### Finding a crystal with a target ionisation energy among sheets that contain phosphorus

Candidate by candidate, r2SCAN calculations in VASP test 13 sheets that contain phosphorus for an ionisation energy within 0.040 eV of 5.356 eV. All calculations start from crystal structures that PBEsol has already relaxed. The following table collects the band gap of each candidate, as known from earlier calculations.

```
candidate	band gap (eV)
Bi2PICl2	1.497
Sb2PICl2	1.197
P2Se3	2.056
SbP	0.405
CdSnP2S6	2.084
BP	1.099
P2O3	4.437
AlBP2	1.910
AsP	0.777
AlB3P4	1.676
Al3BP4	1.796
AlP	2.798
MnPS3	0.363
```

Earlier results for sheets that contain phosphorus show that those with a larger band gap mostly have a higher ionisation energy as well. This trend guides the choice of candidates. The first candidate is AlP, and its ionisation energy comes out at 5.546 eV. Too high. We turn to CdSnP2S6, whose band gap is smaller at 2.084 eV, and obtain 5.735 eV. CdSnP2S6 goes the wrong way, which shows that the band gap alone does not decide the outcome. We carry on. Since the value lies above the target, we choose Bi2PICl2 for its smaller band gap, 1.497 eV. Its result is 5.224 eV. A linear estimate from the last two results points to a band gap near 1.649 eV. The closest candidate left is AlB3P4, at 1.676 eV, which yields 5.384 eV. This is the crystal the search is after, found after four runs.